Screening crystals of space group P6_3/mmc by volume per atom

The question is which of the 8 crystals of space group P6_3/mmc reaches a volume per atom of 38.9 Å³ within 0.7 Å³. Each candidate gets its own calculation with PBE+D3(BJ) in CP2K 2026.2. Known beforehand is the mean atomic mass of every candidate:

```
candidate  mean atomic mass (u)
GaInO3                    46.51
SrSnTe3                  117.83
SrSnO3                    50.87
NaCl                      29.22
CaClF                     31.51
SrSnS3                    60.50
Cs3CuO                    95.66
SrSnSe3                   88.65
```

In crystals of space group P6_3/mmc, mean atomic mass and volume per atom mostly rise together, according to earlier results. So a higher mean atomic mass points to a larger volume per atom. This guides the choice. The search starts with CaClF, whose volume per atom is 18.2 Å³. That is too low. The next candidate has a higher mean atomic mass. It is Cs3CuO, at 95.66 u, and it gives 38.9 Å³. This is the crystal that was sought. The search ends.